In this section I look for the biaxial strain in the (100) plane that brings the volume per atom of Mg3HgO4 (Cmmm) to 11.35 Å³, within 0.02 Å³, with calculations done in CP2K 2026.2 at the PBE level. Only the settings -2.25, -1.5, -0.75 and 0 % were available for the runs.

At −1.5 %, the first calculation gives 11.12 Å³. Physics gives a clear hint here: stretching a crystal usually gives it more volume. With the value too low, the next setting to try was −0.75 %, and it produced 11.22 Å³. According to a straight line through the last two points, the target lies at about +0.22 %. The nearest setting that can be used is 0 %, which gives 11.34 Å³. This meets the target of 11.35 Å³ within the tolerance, which brought the search to an end.